# Choosing the thickness of a film with (110) faces at which CdTe (zinc blende) attains a required electron affinity

At which thickness of a film with (110) faces does the electron affinity of CdTe (zinc blende) reach 4.07 eV, to within 0.02 eV? Calculations with PW91 in PySCF are used to find out. The geometries were not relaxed with the method used here but beforehand with PBE. Only the settings 7, 9.3, 11.7 and 14 Å are available for calculation.

Starting at 9.3 Å, we obtain 3.85 eV. The value is too low. A single run cannot tell us in which direction to move, so we try 11.7 Å next, which gives 3.96 eV. The last step helped but did not reach the target. The next run, further along at 14 Å, gives 4.06 eV. The result falls within the tolerance, so no further runs are needed. In all, three runs were made.